The maximum zone-centre phonon frequency without LO shift of ZrHfC2 (P4/mmm) is to be brought to 617.4 cm⁻¹, within 4.0 cm⁻¹, by choosing the strain along [001] under uniaxial stress. The calculations use SIESTA 5.4.2 with PBEsol. Calculations can be done at -3.6, -2.4, -1.2 and 0 % and at no other setting.

Starting at 0 %, the result is 567.8 cm⁻¹. A value that is too low at the outermost setting leaves a single direction open. The search therefore continues with -2.4 % and obtains 615.0 cm⁻¹. With this value the target of 617.4 cm⁻¹ is met, and no further run is needed.